**Which of the films that contain tantalum has the wanted electron affinity**

Which of 10 films that contain tantalum has an electron affinity of 1.88 eV, within 0.08 eV? The electron affinity is calculated for one candidate at a time, with PBEsol in VASP.

For each candidate, earlier calculations provide the band gap. These values are given in the table.

| candidate | crystal structure | film | band gap (eV) |
|---|---|---|---|
| NaTaN2(11-20) | R-3m | 4.7 Å | 0.4 |
| TaSeN(001) | P2_1/c | 11.2 Å | 0.2 |
| TaAlO4(001) | C2/m | 18.4 Å | 3.8 |
| LaTaO4(110) | Cmc2_1 | 7.6 Å | 3.9 |
| TaSi2C3(11-20) | P3m1 | 6.3 Å | 0.2 |
| TaInO4(010) | P2/c | 17.4 Å | 3.1 |
| TaSi3C4(11-20) | P3m1 | 6.3 Å | 0.4 |
| Ba2TaBiO6(010) | C2/m | 9.0 Å | 0.8 |
| TaGe2Sb(11-20) | R3m | 3.7 Å | 0.5 |
| LaMg2TaO6(11-20) | R-3 | 5.6 Å | 3.5 |

Among films that contain tantalum, a larger band gap mostly goes with a smaller electron affinity. This follows from earlier results and guides the search.

For Ba2TaBiO6(010), the first candidate, the calculated electron affinity is 3.61 eV.

Since the value is too high, we move to a larger band gap. The candidate is LaMg2TaO6(11-20) (3.5 eV), which gives 2.52 eV.

Too high. A crystal with a larger band gap is next. LaTaO4(110) has 3.9 eV and gives 1.92 eV.

This crystal meets the target. The search took three runs.